We want the density of ZnPb2N2 (I4/mmm) to come to 10.8 g/cm³, within 0.1 g/cm³, and ask which pressure achieves this. The answer comes from PBEsol calculations in ABINIT. Only the settings 0, 2.5, 5 and 10 GPa are open to calculation, and no values in between can be tried.

Starting at 0 GPa, we find 9.4 g/cm³. So far the value is too low. Physics gives a clear hint here: pressure raises the density. Following that hint, we move to 5 GPa and obtain 10.1 g/cm³. By a straight-line estimate from the two latest runs, we need about 10.0 GPa. The closest setting is 10 GPa, which gives 10.7 g/cm³. The search is finished, since this value is close enough to 10.8 g/cm³. It took three runs.